Which of 13 crystals that contain cobalt has a density of states near the Fermi level of 1.08 states/eV per atom, within 0.03 states/eV per atom? The density of states near the Fermi level is calculated with rVV10 in the unnamed code, one candidate at a time.

Earlier calculations already give the mean nearest-neighbour distance of each candidate. The table below lists them.

```
candidate   structure  mean nearest-neighbour distance (Å)
CoPbH3           Cmcm                               1.4972
CoCuAgSn         Pmmm                               2.6913
Ga2CoS4         P-3m1                               2.3123
ZnCoSe2         P-4m2                               2.4990
TaCoTe2Se2      P-6m2                               2.6140
CoSBr            Pmmn                               2.3197
Co2CCl2         P-3m1                               2.1939
In3Co2Au3        P3m1                               2.6476
CoHgPb2O4      P4/mmm                               2.2143
CsLiCoF4       P4/mmm                               2.1812
CoCuSe2         P-4m2                               2.4189
Al2CoAg        P4/mmm                               2.5766
CoPd5I2        I4/mmm                               2.7515
```

Past calculations on crystals that contain cobalt point to a trend. A larger mean nearest-neighbour distance mostly comes with a higher density of states near the Fermi level. This guides the choice of candidates. The first candidate is Co2CCl2. Its density of states near the Fermi level comes out at 0.53 states/eV per atom. This is below the target. A candidate with a larger mean nearest-neighbour distance should help, and CoPd5I2 has one, at 2.7515 Å. Its result is 1.09 states/eV per atom. That makes this crystal the answer. It took two runs to find it.